The task: find the pressure at which LiTaO3 (R-3c) has a density of 7.56 g/cm³, give or take 0.03 g/cm³. Calculations with PBEsol, run in VASP, will answer it. In this tutorial, the only settings we can run are 0, 4, 8, 12 and 16 GPa.

To begin, a run at 12 GPa yields 7.86 g/cm³. So far the value is too high. Since pressure raises the density, the next setting should lie on the side this points to, so we try 4 GPa. It gives 7.54 g/cm³. This result is close enough to the target of 7.56 g/cm³, and the search stops here after two runs.